Among 9 crystals that contain tungsten, I searched for the one whose effective hole mass is 0.46 mₑ, with a tolerance of 0.01 mₑ. I calculated the effective hole mass for each candidate in turn using PBE+D3(BJ) in VASP 6.6.1.

For each candidate, the minimum direct gap is known from earlier calculations, as shown in the following table.

```
candidate,structure,minimum direct gap (eV)
WMoTeSe3,Pmn2_1,0.901
WTeS,C2/m,1.099
W2Se3S,P2/m,1.138
W4SeS7,P3m1,1.399
W4Se7S,Pm,1.091
WSeS,Imm2,1.375
WO2,P6_3/mmc,1.532
WMo3S8,P-6m2,1.577
W3MoSe8,P-6m2,1.285
```

Among crystals that contain tungsten, a larger minimum direct gap mostly goes with a smaller effective hole mass, according to earlier results. This helped me decide which candidate to try. I started with W4Se7S, which gave 0.81 mₑ. This was too high, so I chose a crystal with a larger minimum direct gap next: WO2, whose minimum direct gap is 1.532 eV. It gave 0.46 mₑ. This crystal matches the target of 0.46 mₑ within the tolerance, which ended my search.